Density of Ga2CS (R3m) and the strain along [0001] under uniaxial stress required for a given value

The density of Ga2CS (R3m) is to be brought to 4.697 g/cm³, within 0.007 g/cm³, by adjusting the strain along [0001] under uniaxial stress. Each run is an AM05 calculation in SIESTA. Only the settings -2, -1, 0, +1 and +2 % may be used for the runs.

Starting at 0 %, one obtains 4.716 g/cm³. The last value was too high, and stretching a crystal usually lowers its density. Accordingly, +2 % is tried next and yields 4.641 g/cm³. The target lies between the results at 0 % and +2 %, so the next run is at +1 %, between them. It gives 4.679 g/cm³. Settings 0 % and +1 %, which are neighbours, give results either side of 4.697 g/cm³, and neither lies within the tolerance, so no setting is found. The closest result is that of +1 %, namely 4.679 g/cm³. A straight-line estimate puts the target at about +0.5 %.

The complete sequence of runs is tabulated below.

```
strain (%),density (g/cm³)
0,4.716
2,4.641
1,4.679
```